This part of the report searches for the pressure that gives TiMo4 (R-3m) a lattice parameter a of 2.975 Å, within 0.002 Å, based on calculations with PET-OMat-S in UPET 0.3.1. Only the settings 0, 2, 4 and 6 GPa were available for the runs.

A first run was made at 0 GPa and gave 3.006 Å. It is known that pressure usually shortens the lattice parameters. As the current value was too high, this pointed towards 4 GPa, and that run returned 2.985 Å.

The last two runs give a straight line that meets the target at roughly 5.9 GPa, and the run at the closest available setting, 6 GPa, gives 2.974 Å. This meets the target of 2.975 Å within the tolerance, which brought the search to an end.